# Screening crystals that contain phosphorus for a target density

The target is a density of 3.1 g/cm³, within 0.1 g/cm³, among 9 crystals that contain phosphorus. The density is obtained for one candidate at a time from SevenNet-0 calculations in SevenNet. The table below lists the candidates together with their mean atomic masses, which are already known.

\begin{tabular}{lr}
\hline
candidate & mean atomic mass (u) \\
\hline
AgGe2BiP4 (I-4) & 73 \\
Mg2P2O7 (C2/m) & 20 \\
BaMnSbP (I4/mmm) & 86 \\
NaInPCl (P-6m2) & 51 \\
Ga6AsP5 (R3) & 54 \\
NaSrP (P-62m) & 47 \\
Ga2SbP3 (I-4m2) & 59 \\
Ga2In2AsP3 (R3m) & 67 \\
CdP4 (P2\_1/c) & 47 \\
\hline
\end{tabular}

Among crystals that contain phosphorus, a higher mean atomic mass has mostly gone with a higher density in earlier results, and the search makes use of this.

The first crystal calculated is Ga2In2AsP3, with the result 4.6 g/cm³. The result lies above the target. Moving to a lower mean atomic mass, the next candidate is NaSrP, at 47 u, and it gives 3.1 g/cm³. Having reached the target after two runs, the search ends with this crystal.